At what biaxial strain in the (0001) plane does the density of NbMoSe4 (P-6m2) come to 6.71 g/cm³, within 0.02 g/cm³? I answered this with rev-vdW-DF2 calculations in VASP 6.6.1. Only a fixed set of settings was available for the calculations, namely -3.6, -2.4, -1.2 and 0 %, so the answer has to be one of these.

The first run, at 0 %, gives 6.59 g/cm³. It is known that stretching a crystal usually lowers its density. As the result up to this point was too low, this pointed towards −1.2 %, which gave 6.72 g/cm³. Since this is within the tolerance, the search stopped at this point, having taken two runs. An interpolation between the runs suggests that exactly 6.71 g/cm³ corresponds to about −1.11 %.